At which pressure does the lattice parameter a of NaPTeSe (P3m1) reach 4.449 Å, within 0.009 Å? Answered by rSCAN calculations in VASP 6.6.1. The settings are limited to 0, 1.5, 3 and 4.5 GPa.

First run at 4.5 GPa: 4.349 Å. Value too low. Because pressure usually shortens the lattice parameters, the search moves to 3 GPa. Result: 4.393 Å.

A straight line through the last two runs reaches the target near 1.1 GPa. The nearest available setting is 1.5 GPa, which gives 4.449 Å. The target of 4.449 Å is met within tolerance, so the search stops here.

The runs described above are listed below in the order they were made.

```
pressure (GPa),a (Å)
4.5,4.349
3,4.393
1.5,4.449
```